# Matching a wanted elastic constant C11 among crystals that contain mercury

Among 14 crystals that contain mercury, we look for one whose elastic constant C11 is 76.4 GPa, give or take 2.0 GPa, using PBEsol in the unnamed code to calculate one candidate after another.

Earlier calculations give the volume per atom of each candidate, as listed below.

| candidate | volume per atom (Å³) |
|---|---|
| Cd4HgSe5 (I-4) | 28.27 |
| Hg3TeSeS (P3m1) | 29.42 |
| HgSnPb2Te4 (P4/mmm) | 31.31 |
| CdHg4S5 (I-4m2) | 25.23 |
| Zn3HgSe2S2 (P3m1) | 22.24 |
| MgHgTe2 (I-42d) | 33.90 |
| Cd2Hg2Te3Se (P3m1) | 32.92 |
| ZnHgS2 (P3m1) | 22.12 |
| HgCN2 (R-3m) | 13.84 |
| Zn3HgTe2Se2 (P3m1) | 26.63 |
| BaHgSe2 (R-3m) | 42.72 |
| Hg2TeSe (R3m) | 31.64 |
| GaCuHg2Te4 (I-4) | 30.34 |
| GaHg3N (Pm-3m) | 20.57 |

Within crystals that contain mercury, earlier results link a larger volume per atom to a lower elastic constant C11 in most cases. That link steers the choice. For GaCuHg2Te4, the first candidate, the result is 64.6 GPa. Since the result is too low, the search turns to Zn3HgTe2Se2, whose volume per atom is smaller at 26.63 Å³. Its result is 76.6 GPa. This crystal meets the target, and the search stops here.